**Target mean nearest-neighbour distance of Ta (bcc): scan over share of Ta replaced by Ti**

The question was at which share of Ta replaced by Ti the mean nearest-neighbour distance of Ta (bcc) would come to 2.860 Å, with a tolerance of 0.003 Å. Calculations with PBE in GPAW 26.7.0 were used to answer it. Runs were limited to 0, 25, 50, 75 and 100 %, and the answer was sought among these settings only.

Starting at 100 %, the calculation returned 2.816 Å. The first result, obtained at the end of the available range, was too low. Only one direction was left to search, and 50 % was tried next. It gave 2.835 Å. Since the last step had not gone far enough, the next run was at 25 %. The result was 2.859 Å. This was close enough to the target, and we stopped the search at that point.